Calculations with SevenNet-l3i5 in SevenNet serve to determine the pressure at which CoNiMo2P2 (P-62m) reaches a change in volume per atom of -0.60 %, within 0.09 %. Calculations can be carried out only at the following settings: 1.5, 3, 4.5 and 6 GPa.

The search starts at 3 GPa, which gives -1.30 %. The result lies below the target, but one run cannot tell which way to move. At 1.5 GPa, the second run gives -0.66 %. Here the result falls within the tolerance, which concludes the search.